Which of 10 point defects in crystals that contain silicon reaches a maximum gap near the Fermi level of 0.546 eV, within 0.100 eV? We answer by computing candidates in turn with r2SCAN in the unnamed code.

Known values of the distance to the site's neighbours, from earlier calculations, are listed for each candidate in the table.

| candidate | crystal structure | defect | mean distance to neighbours (Å) |
|---|---|---|---|
| Cd2SiGeO6 | R3 | Sb-doped, cell of 40 atoms | 2.0069 |
| ZnAg2SiTe4 | I-4 | Bi-doped, cell of 40 atoms | 2.9503 |
| Ag2HgSiTe2Se2 | C2 | Au-doped, cell of 32 atoms | 2.7263 |
| Si3N4 | Fd-3m | 12.5% C | 1.8967 |
| SiGeO4 | Cmmm | Ga-doped, cell of 48 atoms | 1.9298 |
| MgSiN2 | Pna2_1 | Se-doped, cell of 32 atoms | 2.3120 |
| SiGe5N8 | Pm | Se-doped, cell of 28 atoms | 2.4756 |
| Sr3SiO | Pnma | As-doped, cell of 40 atoms | 3.3979 |
| SiB3 | Imma | Se-doped, cell of 64 atoms | 2.0719 |
| Mg2SiSnO6 | R3 | B-doped, cell of 40 atoms | 2.1838 |

Among point defects in crystals that contain silicon, those with a larger distance to the site's neighbours mostly have a smaller maximum gap near the Fermi level, according to earlier results. The search uses this trend.

We start with Se-doped MgSiN2, which gives 2.901 eV. The result is too high. We therefore pick a crystal with a larger distance to the site's neighbours: Bi-doped ZnAg2SiTe4, at 2.9503 Å. It gives 0.785 eV. Since the value is above the target, we try As-doped Sr3SiO, with a larger distance to the site's neighbours of 3.3979 Å. This gives 0.534 eV. With this result inside the tolerance, the search identifies this crystal and stops.